Starting from 13 crystals of space group R-3, candidates were calculated one by one with SevenNet-0 in SevenNet to find one with a Young's modulus of 130 GPa, within 8 GPa. For each candidate, the volume per atom from earlier calculations is given here.

| candidate | volume per atom (Å³) |
|---|---|
| Na2NbSbO6 | 12.186 |
| La2TiPbO6 | 15.388 |
| NbCo10Mo | 11.681 |
| Ir3RuO8 | 9.953 |
| AlInS3 | 20.089 |
| Li2TaPO6 | 9.110 |
| VGaO3 | 10.396 |
| MgHfO3 | 11.715 |
| La2AlInO6 | 12.796 |
| TaSn2BiO6 | 15.304 |
| Sc2O3 | 12.582 |
| La3AlO6 | 15.508 |
| Ca3MgTe8 | 34.597 |

Candidates were chosen using a trend seen in earlier results for crystals of space group R-3, where a larger volume per atom mostly came with a lower Young's modulus.

The search began with La3AlO6, whose Young's modulus came out as 101 GPa.

Being too low, this pointed to a crystal with a smaller volume per atom. The choice was La2AlInO6, with 12.796 Å³, and it gave 135 GPa.

The search ended here, since this crystal was the one being looked for.